The aim of this part of the work was to locate the strain along [0001] under uniaxial stress for which the band gap of NiO2 (CdI2 type) equals 0.85 eV within a tolerance of 0.01 eV. The calculations were carried out with LDA in PySCF. The geometries underlying these results were relaxed with HSE06+D3 in a preceding step. Since runs are possible only at -3, -1.5, 0, +1.5 and +3 %, the answer is restricted to these values.

An initial calculation at -3 % yields 0.79 eV. With the first run at the edge of the range giving too low a value, the search could continue in one direction only, and the run at 0 % then gave 0.85 eV. The result is thus within the tolerance, and the search concluded after two runs in total.